One candidate at a time, SevenNet-l3i5 calculations in SevenNet 0.13.0 are used to find which of 10 crystals of two elements reaches a mean nearest-neighbour distance of 3.03 Å, to within 0.04 Å.

Known mean atomic masses of the candidates:

| candidate | mean atomic mass (u) |
|---|---|
| Cu7Ag (P-6m2) | 69 |
| SiO2 (I4_1/amd) | 20 |
| HfB2 (P6/mmm) | 67 |
| Mo6C5 (C2/m) | 58 |
| CoP (Pnma) | 45 |
| MnSb (zinc blende) | 88 |
| AuPb4 (Ccce) | 205 |
| NbFe3 (Fm-3m) | 65 |
| Mg2Sn (P6_3/mmc) | 56 |
| VS2 (rutile) | 38 |

For crystals of two elements, a higher mean atomic mass has mostly been found together with a larger mean nearest-neighbour distance in earlier results. The next candidate was selected on this basis.

The search begins with VS2, which gives 2.31 Å.

To raise the value, MnSb is calculated (mean atomic mass 88 u, higher): 2.68 Å.

Since the result is too low, AuPb4 follows, its mean atomic mass being higher at 205 u. It gives 3.01 Å.

This crystal is the one sought, and the search ends here.